At which biaxial strain in the (001) plane does the strain normal to the plane of MnCoNi6 (C2/m) come to -0.89 %, within a tolerance of 0.09 %? To answer this, a series of MACE-MPA-0 calculations was run in MACE. Calculations are available only at -1, -0.5, +0.5 and +1 %, so the answer can be given only in terms of these settings.

Starting at -0.5 %, the first run returns 0.45 %. The present value is too high. Given that a crystal that is stretched in a plane usually gets thinner across it, the appropriate step is towards +1 %, and the run at that setting returned -0.90 %. The result is thus within the tolerance, which concludes the search after two runs.